# Crystals of the CsCl type: finding a match for a target lattice parameter a

Here we have 14 crystals of the CsCl type, and we want the one whose lattice parameter a is 3.0851 Å, within 0.0400 Å. We'll compute lattice parameter a candidate by candidate with revTPSS in VASP.

For guidance, this is the known mean atomic mass of each candidate:

| candidate | mean atomic mass (u) |
|---|---|
| AlNi | 43 |
| ZrRh | 97 |
| HfOs | 184 |
| InSn | 117 |
| GaNi | 64 |
| CoMo | 77 |
| RuMo | 99 |
| ScRu | 73 |
| MnAl | 41 |
| TlBi | 207 |
| TiBe | 28 |
| HfRu | 140 |
| FeCo | 57 |
| FeNi | 57 |

In crystals of the CsCl type, the trend from earlier results is that the lattice parameter a is mostly larger where the mean atomic mass is higher. We'll let that guide the choice.

We begin with FeCo and get a lattice parameter a of 2.8076 Å. Too low. Next is RuMo, whose mean atomic mass is higher at 99 u, and it gives 3.0909 Å. So this is the crystal we were looking for.